**Tuning the volume per atom of YSc2In2N5 (Imm2) by strain along [100] under uniaxial stress**

The question is which strain along [100] under uniaxial stress gives YSc2In2N5 (Imm2) a volume per atom of 12.786 Å³, within 0.006 Å³. Runs at several settings with SevenNet-l3i5 in SevenNet 0.13.0 answer it. For reference, the available settings are -1, -0.5, 0, +0.5 and +1 %, and no others.

At 0 %, the first calculation yields 12.851 Å³. The value so far is too high. Since stretching a crystal usually gives it more volume, the next run moves to −0.5 %, which gives 12.819 Å³.

A linear estimate based on the two most recent runs points to about −1.02 %. Running at the nearest setting, −1 %, gives 12.787 Å³. With this, the target of 12.786 Å³ is reached within the tolerance, and no further runs are needed.

Each run mentioned above is listed here, from first to last.

```
strain (%)  volume per atom (Å³)
0                         12.851
−0.5                      12.819
−1                        12.787
```